The goal is a density of 3.321 g/cm³ for Si (P4_32_12), within 0.050 g/cm³. We change the share of Si replaced by C and calculate the density with r2SCAN, using GPAW. The available settings are 0, 33.3, 58.3, 75 and 100 %. No other values can be used.

The search starts at 0 %, with a result of 2.533 g/cm³. The result of the first run, at an end setting, is too low. This leaves settings on one side only. So 33.3 % is the next choice. It gives 3.045 g/cm³.

From the last two runs, a straight line points to about 51 %. We use 58.3 %, the nearest available setting. The result is 3.340 g/cm³. This is close enough to 3.321 g/cm³. We stop after three runs.